**Search over pressure for a set elastic constant C13 in ZnCO3 (R-3c)**

The target is an elastic constant C13 of 128 GPa for ZnCO3 (R-3c), with a tolerance of 2 GPa. The setting varied is pressure. Each run is a PBEsol calculation in Quantum ESPRESSO. No setting other than 0, 2.5, 5 and 10 GPa is open for a run.

First run: 82 GPa at 0 GPa. An extreme setting was tried first. The value it gave was too low. Only one direction is left open. With 5 GPa, the value is 105 GPa. The last two points, joined by a straight line, meet the target at about 10.0 GPa. The closest setting on offer is 10 GPa. There the value is 127 GPa. This lies close enough to the target of 128 GPa. The search stops after three runs.